# Which of the crystals of space group P-6m2 has the wanted minimum direct gap

Let us find, among 15 crystals of space group P-6m2, one whose minimum direct gap is 1.06 eV within 0.04 eV. We calculate the candidates one by one with rVV10 in the unnamed code. Earlier calculations give the mean nearest-neighbour distance for each candidate, as listed here.

```
candidate,mean nearest-neighbour distance (Å)
GaN,1.8710
BePbS2,2.3676
CdZnS2,2.4012
ScPbSbBr2,3.0108
MoSe2,2.5688
AlB5N6,1.5315
CrMoS4,2.3777
WMo3Se8,2.5704
MgCdS2,2.4542
ZnPbS2,2.4973
W3MoS8,2.4389
WMo3Te8,2.7659
GeSnC2,2.0004
ZnSnSe2,2.5996
WMoS4,2.4377
```

For crystals of space group P-6m2, earlier results show the mean nearest-neighbour distance and the minimum direct gap mostly moving in opposite directions, so a larger mean nearest-neighbour distance suggests a smaller minimum direct gap. That guides our choice.

Starting with CdZnS2, we get 0.56 eV.

This is too low, so a crystal with a smaller mean nearest-neighbour distance is chosen next: GeSnC2, with a mean nearest-neighbour distance of 2.0004 Å. It gives 1.04 eV.

So this crystal is the one we were looking for.